**Screening crystals of space group P3m1 for a target volume per atom**

Here is how I searched 11 crystals of space group P3m1 for a volume per atom of 19.8 Å³, within 0.8 Å³. The runs used PBE in VASP, one candidate at a time.

Here are the candidates with their known mean atomic masses:

```
candidate  mean atomic mass (u)
NaH2                        8.3
Zr3AlN4                    44.6
TaZnAl2N4                  44.5
SiSn2                      88.5
MgZn2Te3                   89.6
Rb3CuAu                   103.4
Be2SeO2                    25.8
Cr3As2                     61.2
Al3BP4                     27.0
LiBeAl                     14.3
Ga4P3N                     48.2
```

Earlier results for crystals of space group P3m1 show that those with a higher mean atomic mass mostly have a larger volume per atom. I used that to pick the next candidate.

MgZn2Te3 came first, with a result of 31.1 Å³. The result was above the target. So I went to a lower mean atomic mass and chose Cr3As2 (61.2 u). That gave 14.3 Å³. Too low. Next was SiSn2, with a higher mean atomic mass of 88.5 u. The result was 30.8 Å³. The search came up empty after three runs. For a target of 19.8 Å³, the results and the search rule say the mean atomic mass should lie between 61.2 u and 88.5 u. No untried candidate does. Cr3As2 was the closest, at 14.3 Å³.